Our task concerns Ta7Fe6 (R-3m). We look for the biaxial strain in the (0001) plane at which its volume per atom is 14.831 Å³, within 0.010 Å³. The calculations use CHGNet 0.3.0 and run in the chgnet package. Keep in mind that only a few settings are available. They are -0.8, 0, +0.8 and +1.6 %.

At 0 %, the first calculation yields 14.662 Å³.

The current value is too low. Here the physics helps, since stretching a crystal usually gives it more volume. The next setting is therefore +1.6 %. It gives 14.830 Å³. The result is close enough to the target of 14.831 Å³. We can stop the search now.